Among 11 crystals that contain gallium, a crystal with a band gap within 0.200 eV of 1.356 eV is sought. Each candidate is calculated in turn with PBEsol, using Quantum ESPRESSO 7.5.

The mean nearest-neighbour distance of each candidate, known from earlier calculations, is listed below.

| candidate | structure | mean nearest-neighbour distance (Å) |
|---|---|---|
| GaCuPCl | I2_12_12_1 | 2.2890 |
| Ga7AsP6 | R3m | 2.3588 |
| Ga5PtW2 | P4/mmm | 2.6805 |
| Ga2CdS4 | spinel | 2.4625 |
| GaAgSO | P3m1 | 2.1485 |
| GaBO3 | R-3c | 1.5041 |
| Ga2InCu3O6 | C2/m | 1.8903 |
| MgZnGa4O8 | F-43m | 1.9775 |
| AlGa2InSb4 | Cm | 2.6665 |
| ScAl4GaIn2O12 | P1 | 1.8308 |
| La2AlGaO6 | R-3 | 2.0156 |

Since earlier results for crystals that contain gallium mostly pair a larger mean nearest-neighbour distance with a smaller band gap, the candidates are chosen accordingly. The search begins with La2AlGaO6. Its band gap is 4.307 eV. The value is too high, so we turn to AlGa2InSb4, whose mean nearest-neighbour distance is larger at 2.6665 Å. Its result is 0.000 eV. Joining the last two results by a straight line gives about 2.4616 Å as the mean nearest-neighbour distance for the target. Ga2CdS4, with 2.4625 Å, is nearest among those left and gives 1.412 eV. With a result inside the tolerance, this is the crystal sought, found after three runs.